Calculations with PBEsol in VASP 6.6.1 were used to find at which pressure the volume per atom of Al3Cu4Ru3 (Pm) came to 12.45 Å³, within 0.03 Å³. The available settings were limited to 0, 2.5, 5 and 10 GPa, and no runs were made at other values.

The search began at 2.5 GPa, where the calculation gave 12.60 Å³. 10 GPa was tried next and gave 12.14 Å³. It had been chosen because the value was too high and because pressure lowers the volume per atom. A linear estimate from the last two runs gave about 4.9 GPa, and the calculation was therefore made at 5 GPa, the nearest setting, yielding 12.44 Å³. This lay within the tolerance, and no further settings were tried.